This exercise looks for a maximum zone-centre phonon frequency without LO shift of 822 cm⁻¹, within 4 cm⁻¹, among 8 crystals of space group Imm2. Candidates are run one after the other with Tersoff in LAMMPS 22 Jul 2025. For each candidate the volume per atom is already known from previous calculations, as shown below.

```
candidate  volume per atom (Å³)
Si5Ge                    20.436
SiGe2                    21.711
Si3Ge                    20.641
SiGe5                    22.162
Si9Ge                    20.276
Si2Ge                    20.848
Si9C                     17.625
Si7Ge3                   20.766
```

For crystals of space group Imm2, earlier results link a larger volume per atom to a lower maximum zone-centre phonon frequency without LO shift in most cases. The choice of candidates follows this rule.

1. The search begins with Si7Ge3, which gives 525 cm⁻¹.
2. The result falls short of the target. We pick a crystal with a smaller volume per atom, Si9C at 17.625 Å³, and obtain 820 cm⁻¹.

This is the crystal the search was looking for.